Calculations with PBE in CP2K 2026.2 are used to determine the strain along [001] under uniaxial stress at which ZnNi (CsCl type) attains a Fermi velocity of 4.74 ×10⁵ m/s, to within 0.02 ×10⁵ m/s. Runs are possible at no settings other than -3.6, -2.4, -1.2 and 0 %, so the question can be answered only to within the spacing of this set.

At 0 %, the starting point, the result is 4.67 ×10⁵ m/s. Since the first run used a boundary setting and fell short of the target, there was no choice about the direction in which to proceed. The following run, with -1.2 %, gave 4.73 ×10⁵ m/s. This meets the target 4.74 ×10⁵ m/s within the tolerance, which concludes the search after two runs.